**Screening films with (10-10) faces that contain palladium for a target surface energy**

Which of 11 films with (10-10) faces that contain palladium has a surface energy of 1.75 J/m², within 0.06 J/m²? I calculate the surface energy candidate by candidate with PBEsol in the unnamed plane-wave code.

Known values of the mean nearest-neighbour distance, from earlier calculations, for each candidate:

```
candidate	crystal structure	film	mean nearest-neighbour distance (Å)
AuPd2Te6(10-10)	P-31m	12.3 Å	2.6345
NiPd(10-10)	R-3m	4.6 Å	2.4272
FePd(10-10)	R-3m	5.4 Å	2.5019
Pd3PtTe4(10-10)	P-3m1	10.8 Å	2.7292
TiPdGe(10-10)	P-62m	13.2 Å	2.5336
MnPdGe(10-10)	P-62m	10.1 Å	2.5357
Pd2Si(10-10)	P-62m	5.6 Å	2.3884
Pd2Ge(10-10)	P-62m	5.8 Å	2.4867
Co2PdSi6(10-10)	P-3m1	6.5 Å	2.2801
Pd2Te3(10-10)	R-3	8.1 Å	2.6136
Ag2Pd7(10-10)	P-31m	8.3 Å	2.6765
```

Among films with (10-10) faces that contain palladium, a larger mean nearest-neighbour distance has mostly gone with a lower surface energy in earlier results. I let this guide my choice.

1. For the first candidate, Co2PdSi6(10-10), the result is 1.86 J/m².
2. Since the result exceeds the target, I choose Pd2Si(10-10), with a larger mean nearest-neighbour distance of 2.3884 Å. It yields 1.76 J/m².

This crystal is the one I was looking for, so the search ends here.